The goal is a minimum direct gap of 2.0 eV, with a tolerance of 0.1 eV, among 10 crystals of three elements. We work through them one by one with HSE06 calculations in VASP. Just so it's clear, the relaxation of the structures was done earlier, with r2SCAN+D3(BJ). We start with the mean atomic mass, which is known for all of them.

| candidate | structure | mean atomic mass (u) |
|---|---|---|
| ZrPtSe4 | P2/m | 100.36 |
| Ga4TeSe3 | P3m1 | 80.43 |
| ZrSnSe4 | P-3m1 | 87.64 |
| TiPbBr6 | P312 | 91.81 |
| SnPbAs2 | R3m | 118.94 |
| ZrSeS | P3m1 | 67.42 |
| Mo4Se5S3 | Cm | 72.90 |
| In2TeSe | P-6m2 | 109.05 |
| ZrHfS4 | P-3m1 | 66.33 |
| SnPbS4 | P3m1 | 75.69 |

For crystals of three elements, the mean atomic mass and the minimum direct gap have mostly moved in opposite directions in earlier results: a higher mean atomic mass, a smaller minimum direct gap. That tells us where to look next. We start with Ga4TeSe3, and its minimum direct gap comes out at 1.4 eV. The result is below the target, so we pick a crystal with a lower mean atomic mass, namely ZrHfS4 at 66.33 u, and get 2.4 eV. The linear estimate says a mean atomic mass of about 71.97 u. The best match left is Mo4Se5S3, with 72.90 u, and it comes out at 2.0 eV. That is within the tolerance, so this crystal is the one we were looking for, found after three runs.